Which of 13 crystals that contain tellurium has a band gap of 0.58 eV, within 0.03 eV? The band gap is calculated for one candidate at a time with LDA in GPAW. The geometries come from a prior relaxation with PBEsol. The following table gives the mean atomic mass, already known, for each candidate.

| candidate | mean atomic mass (u) |
|---|---|
| Pb3Te2Se (P-3m1) | 159 |
| PdTe (NiAs type) | 117 |
| PbTe (Cmcm) | 167 |
| Al3GaAg4Te4Se4 (C2) | 88 |
| K3NaTeSeO6 (P3) | 37 |
| Pt3SnTe8 (P-3m1) | 144 |
| GaAgTe2 (I-42d) | 108 |
| GePb2Te3 (P3m1) | 145 |
| PtTeSe (P3m1) | 134 |
| Zn3HgTe4 (P-43m) | 113 |
| GeTeO4 (Cmmm) | 44 |
| PdPtTe2Se2 (P3m1) | 119 |
| Hg4Te3S (P-43m) | 152 |

The choice follows a trend from earlier results for crystals that contain tellurium: where the mean atomic mass is higher, the band gap is mostly smaller. The search starts with PtTeSe, which yields 0.00 eV. The value is too low. Moving to a lower mean atomic mass, we take Zn3HgTe4, whose mean atomic mass is 113 u, and obtain 0.58 eV. This crystal is the match, and the search concludes.